Target: a mean nearest-neighbour distance of 2.311 Å for Co2NiRuSi8 (P4/mmm), within 0.002 Å. Variable: pressure. Method: SevenNet-l3i5 in SevenNet. The available settings are limited to 0, 2, 4, 6 and 8 GPa.

Run 1 at 0 GPa yields 2.332 Å.

The value is too high. Since pressure usually brings the atoms closer together, the next setting is 4 GPa, which gives 2.316 Å.

The last two runs, joined by a straight line, put the target near 5.2 GPa. The run at 6 GPa, the closest setting available, gives 2.308 Å.

The search stops with no accepted setting. The results for 4 GPa and 6 GPa, which are neighbouring settings, enclose the target of 2.311 Å, but both miss the tolerance. 6 GPa gives the nearest value, 2.308 Å. A linear estimate places the target near 5.2 GPa.